### Using strain along [001] under uniaxial stress to adjust the uniaxial stress of NaSn3 (Cu3Au type)

The question is this. At which strain along [001] under uniaxial stress does the uniaxial stress of NaSn3 (Cu3Au type) reach -0.486 GPa, within 0.070 GPa? We answer it with calculations using PBEsol in VASP 6.6.1. Runs can only be made at -2.4, -1.2, +1.2 and +2.4 %.

At +2.4 %, the starting point, the value comes out as 0.535 GPa.

Here the result is too high. Since more stretching needs more tensile stress, we can tell where to look rather than guess. The next run uses +1.2 %, and it yields 0.446 GPa.

That step brought us closer but did not reach the target. We go on to -1.2 % and obtain -0.526 GPa.

This is within the tolerance of the target, so the search ends after three runs.

An interpolation between the runs puts the exact value of -0.486 GPa at about -1.10 %.